Problem: find the pressure for which the volume per atom of Si3Ge (P2_1/m) equals 21.23 Å³ within a tolerance of 0.05 Å³. Calculations use PBE in GPAW. Consider only 0, 1.5, 3 and 4.5 GPa, since runs at any other setting are not possible here.

We begin at 1.5 GPa and obtain 20.88 Å³.

With the value too low, the next setting is chosen on the side indicated by the fact that pressure lowers the volume per atom. This is 0 GPa, and the result is 21.25 Å³.

The result is within the tolerance of the target value, so no further run is needed. The search took two runs.